# Screening crystals that contain titanium for effective electron mass

To find which of 14 crystals that contain titanium has an effective electron mass of 1.020 mₑ within 0.070 mₑ, candidates are calculated singly with LAK in VASP. The crystal structures were relaxed beforehand with PBE. Earlier calculations provide the minimum direct gap of all candidates. They are listed here.

```
candidate	minimum direct gap (eV)
TiSiC2 (R3m)	1.80
TiTaAlO6 (P4_2nm)	2.59
La3Ti2N3O4 (I-4m2)	1.64
KScTi2O6 (Amm2)	3.76
TiGeO4 (P2_1/c)	2.10
TiSnPb2O6 (R3m)	3.23
TiTaGaO6 (P4_2nm)	2.46
TiRuO3 (R3c)	0.65
Mg2TiGeO6 (R3)	3.89
Sr3Ti2O7 (I4/mmm)	2.77
HfTi3S8 (P-4m2)	0.58
Zr2TiPb3O9 (Amm2)	3.48
Sr3Ti2SnO9 (P4/mmm)	2.81
Sr2HfTiO6 (C2/m)	3.31
```

Earlier results for crystals that contain titanium show that those with a larger minimum direct gap mostly have a larger effective electron mass. This trend guided the choice of candidates.

The search starts with TiTaAlO6, which gives 1.519 mₑ.

Too high, so the search moves to a smaller minimum direct gap. TiGeO4, with 2.10 eV, gives 1.295 mₑ.

A straight line through the last two points suggests a minimum direct gap of about 1.50 eV, so La3Ti2N3O4, with 1.64 eV, is next. It gives 0.545 mₑ.

A linear estimate from the last two results gives a minimum direct gap of about 1.93 eV. Of the remaining candidates, TiSiC2 (1.80 eV) is closest. It yields 0.715 mₑ.

Over four runs, no crystal with the wanted minimum direct gap was found. The rule guiding the search, together with the results, puts this value between 1.80 eV and 2.10 eV. None of the untried candidates lies in that interval. TiGeO4 came closest, at 1.295 mₑ.